### Picking from barium-doped crystals by change in volume per atom

Target change in volume per atom: 1.1 %, within 0.2 %. Candidates: 8 barium-doped crystals. Calculated one by one, r2SCAN, VASP. Known from earlier runs: the distance to the site's neighbours of each candidate. See the table.

| candidate | crystal structure | defect | mean distance to neighbours (Å) |
|---|---|---|---|
| KNiPS4 | P4_2/mnm | Ba-doped, cell of 28 atoms | 3.309 |
| LaVGe3 | P6_3/mmc | Ba-doped, cell of 30 atoms | 3.227 |
| YBiO4 | I4_1/amd | Ba-doped, cell of 24 atoms | 2.609 |
| K4HgP2 | R-3m | Ba-doped, cell of 28 atoms | 3.681 |
| NaFeO2 | C2/m | Ba-doped, cell of 32 atoms | 2.512 |
| SrPt2 | cubic Laves | Ba-doped, cell of 24 atoms | 3.318 |
| K2ZrO3 | Pnma | Ba-doped, cell of 24 atoms | 2.754 |
| YNbNi2Sn2 | R3m | Ba-doped, cell of 24 atoms | 3.141 |

We pick using a trend seen before in barium-doped crystals. Those with a larger distance to the site's neighbours mostly have a smaller change in volume per atom. The trend is not assumed beyond barium-doped crystals.

Began with Ba-doped YNbNi2Sn2, which gives 4.1 %. The value is too high. With a larger distance to the site's neighbours of 3.681 Å, Ba-doped K4HgP2 is next and gives −0.1 %. This is below the target, so a crystal with a smaller distance to the site's neighbours is next: Ba-doped SrPt2, with 3.318 Å. It gives 0.8 %. From the last two results, a straight line points to a distance to the site's neighbours of about 3.197 Å. Ran Ba-doped LaVGe3 (3.227 Å): 1.2 %. Ba-doped LaVGe3: 1.2 %. On target. Finished.